A series of PET-OMAD-S calculations with UPET was used to identify the pressure at which the change in volume per atom of NbNiSi (half-Heusler) comes to -1.6 %, within 0.1 %. Calculations are available only at the following settings: 1.5, 3, 4.5 and 6 GPa.

The first run, at 4.5 GPa, gives -2.4 %. As the result lies below the target and a single run does not indicate which way to proceed, we tried 1.5 GPa, which gives -0.8 %. The straight line through the last two points meets the target at roughly 3.0 GPa. We therefore ran 3 GPa, the nearest available setting, and obtained -1.6 %. With the target of -1.6 % reproduced within the tolerance, the search is complete.